### Searching crystals that contain cobalt for a given Debye temperature

The aim is a crystal with a Debye temperature of 415.06 K, within 8.00 K, chosen from 11 crystals that contain cobalt. Candidates are calculated one by one with PET-OMat-S in UPET.

I already know the mean atomic mass of all candidates. Here it is:

```
candidate    structure  mean atomic mass (u)
TiCo6Si3Pb3       P3m1                    85
Nb2CrCo3      P6_3/mmc                    69
Al4Co2CuPt          P1                    61
TiTaAl2Co4      P4/mmm                    65
CoIr                Pm                   126
FeCoNi4Pt3          Cm                   104
Cd2Co2N           Cmmm                    71
MnFeCo2Ni2        P4mm                    58
TaCoRhRu          Pmmm                   111
Al6Co2Ni3Cu         Cm                    43
Co5Ni4          I4/mmm                    59
```

For crystals that contain cobalt, I know from earlier results that the Debye temperature mostly falls as the mean atomic mass rises. Where I need a lower Debye temperature, I pick a candidate whose mean atomic mass is higher.

The first candidate is FeCoNi4Pt3. It gives 358.86 K. Since the value lies below the target, I choose a crystal with a lower mean atomic mass. This is TiCo6Si3Pb3 (85 u), which gives 272.40 K. This goes against the rule of thumb: TiCo6Si3Pb3 takes me further from the target. So the mean atomic mass is not the whole story, and I keep going. Since the value lies below the target, I choose a crystal with a lower mean atomic mass. This is Al6Co2Ni3Cu (43 u), which gives 484.48 K. A straight line through the last two results puts the target at a mean atomic mass of about 57 u. Of the crystals left, MnFeCo2Ni2 comes nearest, at 58 u, and it gives 418.69 K. This is close enough to the target of 415.06 K, so I stop here with this crystal after four runs.